We want to find the thickness of a film with (001) faces at which TiO2 (I4_1/amd) has a minimum direct gap of 2.157 eV, within 0.020 eV. The runs are done with PBE, using Quantum ESPRESSO. We should keep in mind that runs can only be made at the following settings: 4.9, 7.3, 9.7 and 12.1 Å.

At 7.3 Å, the starting point, the result is 1.888 eV. The value is below the target. With a single point the direction is not yet known, so a second run follows at 4.9 Å. It gives 2.146 eV. The result is close enough to the target of 2.157 eV, and no further runs are needed.